The target is a maximum zone-centre phonon frequency without LO shift of 258.87 cm⁻¹, within 10.00 cm⁻¹, among 11 crystals of space group P-43m. Each candidate is calculated in turn with MACE-MPA-0, using MACE 0.3.16. Known values of mean atomic mass for all candidates are listed below.

| candidate | mean atomic mass (u) |
|---|---|
| Li4InAg3S4 | 49.54 |
| GaIn3Sb4 | 112.65 |
| GeSn3Pb4 | 157.19 |
| Mg3Cu3As4 | 56.32 |
| Ge5C3 | 49.90 |
| Y2Mg3As4 | 61.16 |
| InRuF4 | 48.65 |
| Mg4ReN4 | 37.72 |
| Cu4SeO | 58.19 |
| B4Sb3P | 54.94 |
| Mg3Pd3P4 | 51.61 |

In earlier results for crystals of space group P-43m, crystals whose mean atomic mass is higher mostly had a lower maximum zone-centre phonon frequency without LO shift. The search follows this rule within the family.

Ge5C3 comes first. Its maximum zone-centre phonon frequency without LO shift is 537.77 cm⁻¹. With the result too high, GaIn3Sb4 is chosen for its higher mean atomic mass of 112.65 u. It returns 187.17 cm⁻¹. With the result too low, Y2Mg3As4 is chosen for its lower mean atomic mass of 61.16 u. It returns 267.73 cm⁻¹. This crystal matches the target of 258.87 cm⁻¹ and is the one that was looked for. The search ends after three runs.